### Target band gap: a search over crystals with the zinc-blende structure

We searched 10 crystals with the zinc-blende structure for a band gap of 1.314 eV within 0.200 eV, calculating one candidate at a time with LDA in PySCF. The geometries come from an earlier r2SCAN relaxation.

Candidates and their mean atomic mass, known beforehand:

| candidate | mean atomic mass (u) |
|---|---|
| SiGe | 50.4 |
| AlSb | 74.4 |
| CdSe | 95.7 |
| LiF | 13.0 |
| InSb | 118.3 |
| HgSe | 139.8 |
| LiBr | 43.4 |
| ZnSe | 72.2 |
| SiC | 20.0 |
| GaN | 41.9 |

Earlier results for crystals with the zinc-blende structure show that those with a higher mean atomic mass mostly have a smaller band gap, which guides the choice. The first candidate is InSb, with a band gap of 0.000 eV. Below the target, hence AlSb next, whose mean atomic mass of 74.4 u is lower. Result: 1.249 eV. The result is within tolerance, so this is the crystal sought, and the search ends after two runs.